Finding the strain along [100] under uniaxial stress at which Mg2SiGeN4 (Pc) has the volume per atom we want

Which strain along [100] under uniaxial stress brings the volume per atom of Mg2SiGeN4 (Pc) to 11.220 Å³? We accept anything within 0.010 Å³. To find out, we run PET-OMAD-S in UPET. The catch is that runs exist for -2, -1, 0, +1 and +2 % and for nothing in between.

We start at -1 %. The result is 11.157 Å³. Right now we are too low. From physics, stretching a crystal usually gives it more volume. So the next run should use +1 %. That run gives 11.284 Å³. A linear estimate from the last two points puts the target near 0.0 %. We run at 0 %, the closest available setting. That gives 11.219 Å³. This is close enough to 11.220 Å³. We are done, after three runs.